The question here is at which pressure the lattice parameter a of MgAgSb (half-Heusler) reaches 6.45 Å, within 0.01 Å, and we answer it with PBEsol calculations in CP2K. The settings open to us are 0, 1.5, 3 and 6 GPa, and no runs are possible in between.

The search begins at 0 GPa, where the value is 6.54 Å. Our current value is too high. Physics points the way here: pressure usually shortens the lattice parameters. Following that, we moved to 1.5 GPa and obtained 6.50 Å. The linear estimate from the last two runs is about 3.4 GPa. The closest setting we can use is 3 GPa, which yields 6.45 Å. With 6.45 Å at 3 GPa, the target of 6.45 Å is met, and the search ends after three runs.